Selecting one of the crystals of three elements by its mean nearest-neighbour distance

I looked for a crystal among 8 crystals of three elements with a mean nearest-neighbour distance of 2.361 Å, within 0.008 Å, calculating the mean nearest-neighbour distance for one candidate at a time with MN15 in VASP 6.6.1.

I used the already known mean atomic masses of the candidates, collected in the following table.

| candidate | structure | mean atomic mass (u) |
|---|---|---|
| In3As2P | I-4m2 | 88 |
| Ga3As2P | I-4m2 | 65 |
| ZrTeO | P4/nmm | 78 |
| ZrSO | P4/nmm | 46 |
| Al3As2P | I-4m2 | 44 |
| ZrSeO | P4/nmm | 62 |
| AgBiSe2 | R3m | 119 |
| InAgSe2 | I-42d | 95 |

To choose among the candidates, I relied on earlier results for crystals of three elements: in these, the mean nearest-neighbour distance is mostly larger where the mean atomic mass is higher. For the first candidate, Ga3As2P, the calculation gives 2.404 Å. Because this is too high, I picked ZrSeO next, with a lower mean atomic mass (62 u). The calculation yields 2.412 Å. Against the rule of thumb, ZrSeO moved the result away from the target. The mean atomic mass evidently does not determine the outcome alone, and the search continued. To bring the result down, I turned to ZrSO, which has a lower mean atomic mass of 46 u. Its result is 2.362 Å. The search therefore ends here, with this crystal as the one sought.